To find out at which pressure the maximum zone-centre phonon frequency without LO shift of CeCu2Si2 (I4/mmm) equals 472.3 cm⁻¹ to within 3.0 cm⁻¹, a series of r2SCAN calculations was run in VASP. Only the settings 0, 4, 8 and 12 GPa were available for the runs.

At 0 GPa, the first calculation gives 430.3 cm⁻¹. A value below the target was obtained in the first run, which used a setting at one end of the range. The search is therefore continued on the one remaining side, with 8 GPa. The result is 472.4 cm⁻¹. This value is sufficiently close to the target, and so no further runs were needed.